Which pressure gives the change in volume per atom we want for ReMoSe4 (P-6m2)

Goal: find the pressure that brings the change in volume per atom of ReMoSe4 (P-6m2) to -8.299 %, give or take 0.300 %. Method: PBE+D3(BJ), code: VASP. Calculations can be done at 1.5, 3, 4.5 and 6 GPa, and at no other setting.

Our first setting is 3 GPa. It gives -4.759 %.

That is too high, and a single run does not tell us which way to go, so we make a second run at 1.5 GPa. It gives -2.656 %.

Fitting a straight line to the last two runs gives an estimate of about 5.5 GPa. We take 6 GPa, as close as we can get, and obtain -8.165 %.

The result lies within the tolerance, and we stop the search at this point.